GaInN2 (P3m1): strain normal to the plane as controlled by biaxial strain in the (0001) plane

Target: a strain normal to the plane of -0.64 % ± 0.10 % for GaInN2 (P3m1). The setting varied is biaxial strain in the (0001) plane, and each run is a SevenNet-l3i5 calculation in SevenNet 0.13.0. The available settings are limited to -2, -1, +1 and +2 %.

Run 1 is at -1 % and gives 0.59 %. The current value is too high, and a crystal that is stretched in a plane usually gets thinner across it. The search therefore continued with +2 %, which produced -1.21 %. On a straight-line estimate the target falls at about +1.0 %, so the next run is at the nearest setting, +1 %. It gives -0.60 %. The result falls within the tolerance, which completes the search.